Which of 12 crystals that contain gallium attains a mean nearest-neighbour distance of 2.4644 Å, within a tolerance of 0.0300 Å? Candidates are calculated in turn, at the PET-OMAD-S level in UPET.

The following table lists the known mean atomic mass of all candidates.

| candidate | structure | mean atomic mass (u) |
|---|---|---|
| GaPt6Bi | P4/mmm | 181 |
| Al3GaBi4 | P-43m | 123 |
| ZnGaTlO4 | R3m | 58 |
| GaIn4P5 | Imm2 | 68 |
| Ba2TaGaO6 | P4/mmm | 62 |
| Ta2GaC | P6_3/mmc | 111 |
| Ga4Te2SeS | Cm | 81 |
| GaGeSbSe4 | I-4m2 | 83 |
| Al2Ga3Sb4As | R3m | 83 |
| Ga5In2As7 | R3m | 79 |
| BaGa3Pt | I4mm | 108 |
| YSc2Ga3N6 | C2/m | 39 |

Which candidate to try is decided with reference to crystals that contain gallium, for which earlier work shows that a higher mean atomic mass is mostly accompanied by a larger mean nearest-neighbour distance.

We begin with Ba2TaGaO6, which gives 2.1365 Å. The next candidate, BaGa3Pt, has a higher mean atomic mass, namely 108 u, since the last result was too low. Its value is 2.6981 Å. This is too high, so a crystal with a lower mean atomic mass is taken next: Ga5In2As7, whose mean atomic mass is 79 u. It gives 2.4752 Å. This is the crystal that was looked for, and no further candidates need be examined.